Goal: the share of S replaced by Se at which the lattice parameter c of TaSN (P4/nmm) reaches 6.1810 Å, within 0.0100 Å. Calculations with PBEsol in VASP answer this. Calculations can be run at 0, 25, 50, 75 and 100 % and at no other settings.

The first result, at 0 %, is 6.0449 Å. Result of the first run: too low, at the end of the range of settings. The search therefore continues on the one remaining side, with 25 %, which gives 6.1070 Å. A linear estimate from the last two runs puts the target near 55 %. We run at 50 %, the closest available setting, and get 6.1754 Å. The result meets the target of 6.1810 Å within tolerance, and the search is complete.